Searching among crystals that contain gallium for a target transverse speed of sound

In this section I try to find which of 11 crystals that contain gallium has a transverse speed of sound of 2.41 km/s to within 0.10 km/s, calculating the transverse speed of sound of one candidate after another with PET-OMAD-S in UPET. The mean atomic mass of every candidate is already known and is listed in the table below.

```
candidate	structure	mean atomic mass (u)
ZrHfGa	Ima2	113
Al2GaIn3Sb6	P3m1	100
GaIn2N3	P-3m1	57
GaAuBi2	P4/mmm	171
Ga3InSb3N	R3m	88
AlGaCu2Se4	I-4	67
V2AlGaO8	P-1	27
LiGaC	half-Heusler	30
Sc2AlGaSe6	R3	66
ScGa5N6	Cm	40
GaBiSbP	Pmm2	108
```

Previous results for crystals that contain gallium reveal a tendency for a higher mean atomic mass to accompany a lower transverse speed of sound, and the candidates were chosen with this in mind.

The first candidate is AlGaCu2Se4, whose transverse speed of sound comes out as 2.27 km/s.

Because the last result is too low, GaIn2N3 was taken next, as its mean atomic mass of 57 u is lower, and the calculation gives 3.33 km/s.

A straight line through the last two results puts the target at a mean atomic mass of about 66 u. Of the remaining candidates, Sc2AlGaSe6 comes closest with 66 u, and it gives 2.35 km/s.

That is within the tolerance, which identifies this crystal as the one being searched for.